**Searching niobium-doped crystals that contain oxygen for a chosen gap between filled and empty levels**

Which of 10 niobium-doped crystals that contain oxygen gives a gap between filled and empty levels of 4.78 eV? We accept results within 0.10 eV. Calculations use HSE06 in the unnamed code, one candidate at a time. Earlier calculations give the distance to the site's neighbours of each candidate. The table below lists them.

```
candidate,crystal structure,defect,mean distance to neighbours (Å)
LaVO4,I4_1/amd,"Nb-doped, cell of 36 atoms",1.83
SiO2,P3_221,"Nb-doped, cell of 27 atoms",1.90
Ba2SnO4,I4/mmm,"Nb-doped, cell of 35 atoms",2.06
Y2O3,C2/m,"Nb-doped, cell of 30 atoms",2.30
LaTaO4,Cmc2_1,"Nb-doped, cell of 24 atoms",1.98
CaTa4O11,P6_322,"Nb-doped, cell of 32 atoms",1.98
YTaO4,C2/c,"Nb-doped, cell of 24 atoms",1.89
Al2O3,R-3c,"Nb-doped, cell of 70 atoms",2.09
ScV2AgO7,C2,"Nb-doped, cell of 33 atoms",1.84
Si2N2O,Cmc2_1,"Nb-doped, cell of 40 atoms",1.95
```

We pick candidates using earlier results for niobium-doped crystals that contain oxygen. In that group, a larger distance to the site's neighbours mostly means a smaller gap between filled and empty levels. For Nb-doped ScV2AgO7, the first candidate, we get 3.60 eV. Below target. The next choice is Nb-doped LaVO4, with a smaller distance to the site's neighbours of 1.83 Å. Its result is 4.79 eV. This is the crystal the search was after. It took two runs to find it.